Which pressure gives InAuI4 (C2/m) a mean nearest-neighbour distance of 2.9187 Å, within 0.0020 Å? We address this with PBE+D3(BJ) calculations in VASP. Calculations are available only at 0, 1, 2, 3 and 4 GPa.

At 0 GPa, the first calculation yields 2.9416 Å.
The current result is too high. It is known that pressure usually brings the atoms closer together. This points to 1 GPa, which yields 2.9291 Å.
We draw a straight line through the last two results. It reaches the target at about 1.8 GPa. At 2 GPa, the nearest option, we obtain 2.9175 Å.
It matches 2.9187 Å within the tolerance. The search ends after three runs.

The runs described above are collected below in the order performed.

| pressure (GPa) | mean nearest-neighbour distance (Å) |
|---|---|
| 0 | 2.9416 |
| 1 | 2.9291 |
| 2 | 2.9175 |